**Shear modulus as a selection criterion within crystals of space group R3m that contain arsenic**

This section describes a search among 15 crystals of space group R3m that contain arsenic for a shear modulus of 36 GPa, within a tolerance of 1 GPa. Each candidate was calculated in turn with PET-MAD-S 1.6 as implemented in UPET.

The following table lists the volume per atom of each candidate, taken from earlier calculations.

| candidate | volume per atom (Å³) |
|---|---|
| Al4In4Sb3AsP4 | 26.64 |
| BeSnAs2 | 22.52 |
| AlIn3Sb2As2 | 30.06 |
| Al8Bi4As3P | 27.04 |
| GaBSbAs | 20.35 |
| AlGa2In2As5 | 25.05 |
| ZnGeAsP | 21.50 |
| In2AsP | 27.05 |
| ZnSiAsP | 20.40 |
| GaIn4As3N2 | 21.71 |
| InBBiAs | 24.56 |
| AlIn4As4P | 26.72 |
| In5AsN4 | 17.61 |
| BeGeAs2 | 19.97 |
| AlInB2As4 | 19.31 |

The choice is guided by earlier results for crystals of space group R3m that contain arsenic: those with a larger volume per atom mostly have a lower shear modulus. The first candidate is ZnGeAsP, whose shear modulus comes out as 40 GPa. This is too high, so the next candidate should have a larger volume per atom. We chose BeSnAs2, with a volume per atom of 22.52 Å³, which gives 40 GPa. Since the result is too high, we moved to a larger volume per atom and calculated AlGa2In2As5 (25.05 Å³), obtaining 33 GPa. Fitting a straight line to the last two results gives a volume per atom of about 23.97 Å³ for the target. The next candidate is InBBiAs (24.56 Å³), the nearest one remaining, which gives 36 GPa. The search is complete: this is the crystal being looked for.